At which pressure does Ge6Te3Se2S (C2/m) reach a mean nearest-neighbour distance of 2.797 Å, within 0.005 Å? This is answered with PET-OMat-S calculations in UPET. Only the settings 0, 1.5, 3 and 6 GPa are available for calculation.

At 0 GPa, the first run yields 2.840 Å. The last result was too high. The relevant physical fact is that pressure usually brings the atoms closer together. Accordingly, 1.5 GPa was chosen next. This run gave 2.813 Å.

The last two runs, joined by a straight line, point to about 2.4 GPa. The closest available setting, 3 GPa, gives 2.788 Å. The search stops at the neighbouring settings 1.5 GPa and 3 GPa. The target of 2.797 Å lies between the two results. Neither of them is within the tolerance. We report 3 GPa as the closest, with 2.788 Å. A straight-line estimate between the two gives about 2.5 GPa.